The aim is to find the strain along [11-20] under uniaxial stress giving GaN (wurtzite) a volume per atom of 11.45 Å³, accurate to 0.01 Å³. Each run is an HSE06 calculation in VASP. We can run calculations at -1.2, 0, +1.2 and +2.4 % and at no other settings.

A first calculation at +2.4 % yields 11.51 Å³. The value so far is too high. Since stretching a crystal usually gives it more volume, the next run moves to 0 %, which gives 11.38 Å³. On a straight line through the two most recent points, the target would be met at about +1.3 %. The closest available setting, +1.2 %, gives 11.45 Å³. That is close enough to the target of 11.45 Å³, and the search stops after three runs.